# Which of the films that contain aluminium reaches the wanted ionisation energy

This search goes through 11 films that contain aluminium until one reaches an ionisation energy of 7.002 eV within 0.060 eV. Calculations use PBEsol in VASP, one candidate at a time. The crystal structures were relaxed beforehand with PBE.

The table lists the band gap of each candidate, taken from earlier calculations.

| candidate | crystal structure | film | band gap (eV) |
|---|---|---|---|
| AlP(110) | zinc blende | 11.7 Å | 1.2 |
| AlGa2SbAs2(11-20) | P3m1 | 10.4 Å | 0.7 |
| Al2O3(100) | C2/m | 11.6 Å | 4.2 |
| Al2Ga3P5(11-20) | R3m | 5.8 Å | 0.5 |
| Al2PN(11-20) | P3m1 | 7.0 Å | 1.5 |
| Al3AsN2(100) | Imm2 | 4.9 Å | 0.9 |
| AlInAsP(11-20) | R3m | 12.4 Å | 1.0 |
| YAlN2(11-20) | R3m | 5.1 Å | 1.0 |
| AlN(10-10) | wurtzite | 10.8 Å | 2.6 |
| Al5SbAs3P(010) | Imm2 | 4.1 Å | 1.3 |
| AlInS3(11-20) | R3c | 12.7 Å | 1.4 |

Previous results for films that contain aluminium show band gap and ionisation energy rising together in most cases, with a larger band gap usually paired with a higher ionisation energy. This guides the selection.

The first candidate is AlInAsP(11-20), with an ionisation energy of 5.139 eV. Too low. The next candidate, Al2O3(100), has a larger band gap of 4.2 eV and gives 6.989 eV. It is the crystal that was looked for, found after two runs.